At which biaxial strain in the (100) plane does HfWO5 (C2) reach a minimum direct gap of 4.14 eV, within 0.01 eV? We settle this with HSE06@PBE calculations done in GPAW. Before these calculations, the structures had already been relaxed with r2SCAN. The calculations can be done at 0, +1.2, +2.4 and +3.6 % and at no other settings.

Our first calculation was done at +3.6 %. It gives 4.08 eV.

The first run already used the setting at the end of the range, and its value came out too low. Only settings on one side remain, so the next run used +2.4 %, which gave 4.14 eV. This result is inside the tolerance, so the search is complete.